The search described here concerns the biaxial strain in the (0001) plane at which the mean nearest-neighbour distance of InN (wurtzite) attains 2.202 Å, allowing a deviation of 0.001 Å. It relies on calculations with PET-OMat-S, run in UPET. Only the settings -1.2, 0, +1.2 and +2.4 % are accessible to calculation.

A first calculation is carried out at 0 % and returns 2.184 Å. It is known that stretching a crystal usually moves its atoms apart. As the value at this stage is too low, the search proceeds to +2.4 %, which gives 2.202 Å. The target is thereby reached within the tolerance, and the search closes after two runs.